### Identification of a crystal with a specified density among crystals of space group P-31m

Among 14 crystals of space group P-31m, one with a density of 15.16 g/cm³, within 0.40 g/cm³, is sought. The density is calculated for one candidate at a time at the PBEsol level with CP2K. The following table gives the mean atomic mass of each candidate, which is known in advance.

| candidate | mean atomic mass (u) |
|---|---|
| SnSb2O6 | 51 |
| Li2SnF6 | 27 |
| Zr10Ge7 | 84 |
| Ta2C | 125 |
| Zr10Pb7 | 139 |
| Hg2SnF6 | 70 |
| W2C | 127 |
| BaSb2O6 | 53 |
| SrTa2O6 | 61 |
| Cu2SnF6 | 40 |
| Zr10Sn7 | 103 |
| SrSb2O6 | 47 |
| CdSb2O6 | 50 |
| Ta2N | 125 |

For crystals of space group P-31m, it is known from earlier results that the density is mostly higher where the mean atomic mass is higher. This relation is applied when candidates are chosen.

SnSb2O6 is calculated first and gives 5.66 g/cm³. The result lies below the target, and the next candidate is therefore W2C, whose mean atomic mass is higher at 127 u. A value of 17.10 g/cm³ is obtained. A lower mean atomic mass is sought next because the value is too high, and Ta2C, with a mean atomic mass of 125 u, gives 15.28 g/cm³. With this value, the target of 15.16 g/cm³ is reached, and this crystal was taken as the answer after three runs.